For KMgH3 (cubic perovskite), the question is what biaxial strain in the (001) plane gives a minimum optical phonon frequency of 182.25 cm⁻¹, within 0.50 cm⁻¹. Runs at different settings were calculated in GPAW with PBEsol. Calculations can only be carried out at the following settings: -0.75, 0, +0.75 and +1.5 %.

The value at 0 %, the first setting tried, is 189.65 cm⁻¹. This is too high, and one run alone does not show which way to go, so a second run is made at -0.75 %. It gives 191.60 cm⁻¹. The result is further from the target than before. The next run is therefore at +1.5 %, on the other side, and gives 182.26 cm⁻¹. This result is close enough to the target of 182.25 cm⁻¹, and the search stops after three runs.